Finding the strain along [111] under uniaxial stress that sets the volume per atom of PtSn2 (fluorite)

Which strain along [111] under uniaxial stress gives PtSn2 (fluorite) a volume per atom of 22.34 Å³, within 0.02 Å³? Runs with PBEsol in VASP 6.6.1 are used to find it. Runs are available only at -3, -1.5, 0, +1.5 and +3 %.

The first run, at 0 %, gives 22.44 Å³.

The last result was too high. The next setting was chosen on the side indicated by a known effect. That effect is that stretching a crystal usually gives it more volume. With -1.5 %, the value is 22.34 Å³.

The search finished after two runs. The last result is within the tolerance.